Calculations with r2SCAN in VASP serve to find the biaxial strain in the (0001) plane at which the density of Ni3Pb2S2 (R-3m) equals 8.744 g/cm³ within 0.020 g/cm³. No settings other than -1.5, 0, +1.5 and +3 % were accessible to the calculations.

The initial run at +1.5 % yields 8.581 g/cm³.

The result is too low, and because stretching a crystal usually lowers its density, the search moves to -1.5 %, where the value is 8.876 g/cm³.

By a linear estimate from the last two runs, the target lies at about -0.2 %. The nearest setting, 0 %, yields 8.736 g/cm³.

This is close enough to the target, and three runs suffice.